It is to be found which of 10 crystals of two elements reaches a volume per atom of 10.54 Å³ to within 0.50 Å³. For this, optB88-vdW calculations in CP2K are run on one candidate at a time.

For all candidates, the mean atomic mass is known in advance. The values are given in the following table.

| candidate | mean atomic mass (u) |
|---|---|
| BP (wurtzite) | 20.9 |
| GeS2 (Pa-3) | 45.6 |
| Ta2O5 (Cmmm) | 63.1 |
| AlAs (zinc blende) | 51.0 |
| SiC (zinc blende) | 20.0 |
| AuBi (NiAs type) | 203.0 |
| Nb2O5 (P2_1/m) | 38.0 |
| TiSi (Cmmm) | 38.0 |
| Hf2Rh (I4/mcm) | 153.3 |
| HfSe2 (Pa-3) | 112.1 |

Among crystals of two elements, a higher mean atomic mass has mostly been found together with a larger volume per atom in earlier results. The choice of the next candidate is guided by this.

A first calculation was made for GeS2, giving 19.05 Å³. Since the result was too high, BP was chosen next for its lower mean atomic mass of 20.9 u. A value of 11.83 Å³ was obtained. That is too high, so the next candidate should have a lower mean atomic mass: SiC, with a mean atomic mass of 20.0 u. It gives 10.48 Å³. This is the crystal that was looked for, and no further candidates are examined. In total, three runs were required.